### Target density for AlPtW6 (Pm-3) and the biaxial strain in the (001) plane that yields it

Question: at which biaxial strain in the (001) plane does the density of AlPtW6 (Pm-3) reach 17.318 g/cm³, within 0.030 g/cm³? Calculations with PBE in VASP 6.6.1 answer it. Runs are available only at 0, +0.5, +1 and +1.5 %.

First run: +1 %, giving 17.122 g/cm³.
So far the value is too low. The search moves to 0 % because stretching a crystal usually lowers its density. Result: 17.383 g/cm³.
Since the target falls between the runs at 0 % and +1 %, +0.5 % is tried next. It gives 17.252 g/cm³.
Neither 0 % nor +0.5 % gives a result within the tolerance, though 17.318 g/cm³ lies between the two. The best available is 0 %, which gives 17.383 g/cm³. Interpolating linearly gives about +0.25 % for the target.